### Finding the pressure that gives AlCoCu (Pm) the wanted lattice parameter a

The aim is to find the pressure at which AlCoCu (Pm) reaches a lattice parameter a of 4.684 Å, to within 0.004 Å. We use PBE calculations, run in VASP. Calculations are only available at the following settings: 0, 2.5, 5 and 7.5 GPa.

The first run, at 0 GPa, gives 4.758 Å. So far the result is too high. We know that pressure usually shortens the lattice parameters, and that points the search toward 2.5 GPa. The run with 2.5 GPa gave 4.732 Å.

From a straight line through the two latest points, the target should lie near 7.1 GPa. At 7.5 GPa, the nearest available setting, we get 4.684 Å. That is within the tolerance, so the search stops here.